Finding a crystal with a given minimum direct gap among crystals that contain germanium

The question was which of 12 crystals that contain germanium had a minimum direct gap of 1.856 eV, within 0.090 eV. We calculated the minimum direct gap one candidate at a time, with r2SCAN+D3(BJ) in GPAW. The table below gave the volume per atom for every candidate, taken from earlier calculations.

| candidate | structure | volume per atom (Å³) |
|---|---|---|
| Si3GeS8 | I-42m | 21.07 |
| GeS2 | Ibam | 25.69 |
| GeS2 | P4_2/nmc | 22.12 |
| KGeI3 | cubic perovskite | 40.36 |
| GeS2 | P3_121 | 22.60 |
| GePbBr6 | P312 | 34.80 |
| GeBiTe3 | R-3 | 33.78 |
| GeSbTe3 | R-3 | 32.48 |
| GeSn2Se6 | P-31m | 25.17 |
| GeS2 | I-42d | 23.25 |
| Ge3N4 | P6_3/m | 12.33 |
| GeAs | C2/m | 23.44 |

Earlier results for crystals that contain germanium showed that those with a larger volume per atom mostly had a smaller minimum direct gap. We used that to guide the choice.

First up was KGeI3. Its minimum direct gap was 0.419 eV.

The value was too low. Next came GeSn2Se6, a crystal with a smaller volume per atom (25.17 Å³), and it gave 1.033 eV.

Since the result was below the target, we moved to a smaller volume per atom and took Si3GeS8 (21.07 Å³), which gave 1.805 eV.

So this crystal was the one, and the search ended.